This search looks for the pressure at which the change in volume per atom of Ga2B2PN3 (Pmm2) comes to −3.936 %, within 0.400 %, using PBE+D3(BJ) in VASP. For this question, the workflow performs runs at 2, 4, 6 and 8 GPa and at no intermediate setting.

The first run, at 6 GPa, gives −6.498 %. The first result falls short of the target, but one point does not fix the direction. A run at 8 GPa gives −7.945 %. The last two runs, joined by a straight line, point to roughly 2.5 GPa. At 2 GPa, the nearest available setting, the result is −2.732 %. A straight line through the last two runs reaches the target at about 3.4 GPa. The nearest available setting is 4 GPa, which gives −4.788 %. Both neighbouring settings, 2 GPa and 4 GPa, miss the tolerance, although their results lie on either side of the target of −3.936 %. Of the two, 4 GPa is closer, with −4.788 %. A linear estimate puts the target at about 3.2 GPa.

The runs described above appear below in the order in which they were carried out.

```json
[
  {"pressure (GPa)": 6, "change in volume (%)": -6.498},
  {"pressure (GPa)": 8, "change in volume (%)": -7.945},
  {"pressure (GPa)": 2, "change in volume (%)": -2.732},
  {"pressure (GPa)": 4, "change in volume (%)": -4.788}
]
```